# Crystals of space group Imm2 with a chosen bulk modulus

Among 12 crystals of space group Imm2, one is wanted with a bulk modulus of 38 GPa, give or take 6 GPa. The bulk modulus comes from PET-OMAD-S calculations in UPET 0.3.1, run for one candidate at a time. From earlier calculations, the candidates have the following values of volume per atom.

| candidate | volume per atom (Å³) |
|---|---|
| Ga2InAs2P | 23.51 |
| AlIn2As3 | 26.30 |
| Al3Sb2P | 25.82 |
| BaSrLi2P2 | 23.23 |
| HfTa2Nb2C5 | 11.20 |
| GaIn4Sb5 | 33.32 |
| Ti2VMoN2 | 11.64 |
| Al2In3As5 | 25.94 |
| Ga3As2P | 21.79 |
| Ti3Al6CuPt2 | 14.82 |
| Al3SbAs2 | 24.81 |
| NbVAsP | 15.08 |

The choice here is guided by earlier results for crystals of space group Imm2, where a larger volume per atom has mostly come with a lower bulk modulus.

A first calculation for Ti2VMoN2 yields a bulk modulus of 198 GPa. To bring the value down, a crystal with a larger volume per atom is needed. Al2In3As5, with a volume per atom of 25.94 Å³, gives 58 GPa. The last two results, joined by a straight line, suggest a volume per atom of about 27.98 Å³. Next is therefore AlIn2As3, at 26.30 Å³, the nearest remaining candidate, giving 57 GPa. That is too high, so the next candidate has a larger volume per atom: GaIn4Sb5, with 33.32 Å³. It gives 41 GPa. So this is the crystal in question, and the search stops after four runs.